At which shear strain between [001] and [100] does the band gap of GaAuGeSe4 (I-4) come to 0.408 eV, within 0.003 eV? This is answered with calculations in GPAW 26.7.0, using LDA. The geometries come from an earlier relaxation with PBE, a separate method. The only settings that can be computed are 0, +2.25, +4.5 and +6.75 %.

We begin with a run at 0 %. This gives 0.416 eV. With the starting setting at the edge of what is available and its result above the target, the search can only proceed in one direction. It moves to +4.5 %, where the calculation returns 0.366 eV. The target falls between the runs at 0 % and +4.5 %. A run at +2.25 %, which lies in between, gives 0.402 eV. The settings 0 % and +2.25 % are neighbours. The target of 0.408 eV lies between their results. Neither result is within the tolerance. The closer one comes from +2.25 %, with 0.402 eV. A straight line between the two results reaches the target at about +1.3 %.